# Finding the biaxial strain in the (100) plane at which TiPd (Pmma) reaches a target minimum optical phonon frequency

Calculations with PET-MAD-S 1.6 in UPET 0.3.1 are used to find the biaxial strain in the (100) plane at which the minimum optical phonon frequency of TiPd (Pmma) equals 82.0 cm⁻¹ to within 2.0 cm⁻¹. Only the settings -1.2, 0, +1.2 and +2.4 % were available for the runs.

With 0 % as the first setting, the result is 86.5 cm⁻¹. This is too high, and a single run does not show which way to go, so a second run is made at -1.2 %. It gives 94.0 cm⁻¹. From a straight line through the last two points, about +0.7 % should reach the target. Running at the nearest setting, +1.2 %, gives 77.7 cm⁻¹. No setting reaches the target. The neighbouring settings 0 % and +1.2 % give results on either side of 82.0 cm⁻¹, but neither lies within the tolerance. The closer of the two is +1.2 %, with 77.7 cm⁻¹. A straight line between the two results reaches the target at about +0.6 %.

In the table below, the runs described above appear in the order in which they were carried out.

| strain (%) | min. optical phonon at Γ (cm⁻¹) |
|---|---|
| 0 | 86.5 |
| -1.2 | 94.0 |
| 1.2 | 77.7 |